## Dependence of the density of Co3Sn2S2 (R-3m) on biaxial strain in the (10-10) plane

The question addressed here is at which biaxial strain in the (10-10) plane the density of Co3Sn2S2 (R-3m) comes to 7.24 g/cm³ within 0.01 g/cm³. Calculations with PET-OMat-S in UPET 0.3.1 provide the answer. Calculations are available only at the settings -1.5, -1, -0.5 and 0 %.

At 0 %, the initial run gives 7.20 g/cm³. Physical reasoning fixes the next step. The present value is too low, and stretching a crystal usually lowers its density, so the search continues with -0.5 %, giving 7.25 g/cm³. This is within the tolerance, and the search ends after two runs.